Which of 14 sheets that contain selenium has an electron affinity of 5.3 eV, within 0.1 eV? The electron affinity is calculated for one candidate at a time, with PBE+D3 in CP2K. Earlier calculations give the band gap of each candidate. The table below lists them.

| candidate | form | band gap (eV) |
|---|---|---|
| GaSe | 4 layers | 0.94 |
| SnSeS | single layer | 0.91 |
| BiSbTe2Se | turned 180°, Te over Te | 0.59 |
| InSe | 2 layers | 0.93 |
| In2Se3 | single layer | 0.45 |
| InBiSe3 | 2 layers | 0.58 |
| GeSe2 | single layer | 0.00 |
| Sb4Se5S | single layer | 0.99 |
| In2SeS | 2 layers | 1.10 |
| Sb2Se3 | 2 layers | 0.31 |
| Al2SeS | single layer | 2.02 |
| BiSbSe3 | single layer | 0.66 |
| Bi2Se3 | single layer | 0.90 |
| SnSe2 | 4 layers | 0.51 |

In sheets that contain selenium, the band gap and the electron affinity mostly move in opposite directions, as earlier results show. Those with a larger band gap thus tend to have a smaller electron affinity. This guided the search.

1. The first calculation, for BiSbSe3, gives 5.0 eV.
2. This falls short of the target. SnSe2 is chosen next, since its band gap of 0.51 eV is smaller. The result is 5.6 eV.
3. By a linear estimate, the target lies at a band gap of about 0.58 eV. The nearest candidate left is InBiSe3 (0.58 eV). It gives 5.1 eV.

Of the values computed in three runs, the one for InBiSe3 (5.1 eV) came closest. By those results and the search rule, the wanted crystal should have a band gap between 0.51 eV and 0.58 eV. No untried candidate falls there, so the search ends without a result.